Let's find which strain along [0001] under uniaxial stress brings the transverse strain of B5As2P3 (R3m) to -0.37 %, within 0.04 %. The calculations use PET-OMAD-S in UPET. The set of possible runs is limited to -3, -1.5, +1.5 and +3 %.

Starting at +1.5 %, the result is -0.20 %.

The value so far is too high. We know that a crystal that is stretched in one direction usually shrinks across it, so the next setting should lie on the side that corrects this. That points to +3 %, which gives -0.38 %. This result is within the tolerance, which ends the search.